The question is which biaxial strain in the (0001) plane gives NbMoN2 (P-3m1) a Fermi velocity of 6.164 ×10⁵ m/s, allowing a deviation of 0.030 ×10⁵ m/s. I answer it with VASP, at the r2SCAN level. Only the settings -2, -1, 0, +1 and +2 % are open to calculation.

The first run, at 0 %, gives 6.044 ×10⁵ m/s. The value is below the target. A single run does not tell me the direction, so I try +2 % next and get 5.678 ×10⁵ m/s. The linear estimate through the last two points is -0.7 %. Taking the nearest available setting, -1 %, I obtain 6.178 ×10⁵ m/s. This is within the tolerance, so I stop here.